Which crystal has an effective hole mass of 0.21 mₑ, within 0.02 mₑ? There are 9 crystals of three elements to choose from. We calculate the effective hole mass for one at a time, with PBE+D3 in CP2K. Earlier calculations give the band gap of each candidate. They are listed below.

```
candidate  structure  band gap (eV)
Sb2Te2S          R3m           0.41
LiAgH2          R-3m           0.77
Al6AsP5         P3m1           1.36
Al6GaN7          R3m           2.83
GaInS2        P6_3mc           0.81
Al4SbAs3        Amm2           0.84
Ga3As2P         P3m1           0.53
Ga4AsP3         Amm2           1.13
ZnSnO2          P4mm           1.52
```

Earlier results for crystals of three elements show that those with a larger band gap mostly have a larger effective hole mass. We use this to choose the next candidate.

The first candidate is Al6AsP5. Its effective hole mass comes out as 0.39 mₑ. Too high. We move to a smaller band gap and choose Al4SbAs3 (0.84 eV). This gives 0.22 mₑ. The search ends here, since this crystal is the one we looked for.